For ZrHfTi2Te8 (P2/m), the strain along [100] under uniaxial stress is sought at which the density equals 6.735 g/cm³ within a tolerance of 0.004 g/cm³. The density is calculated with r2SCAN+D3(BJ) using VASP. Calculations are available only at -2.25, -1.5, -0.75 and 0 %.

At 0 %, the starting point, the calculation gives 6.676 g/cm³.

Because stretching a crystal usually lowers its density, a value that is too low points to -1.5 % as the next setting. This run gives 6.735 g/cm³.

This satisfies the tolerance. The search therefore ends, having required two runs in total.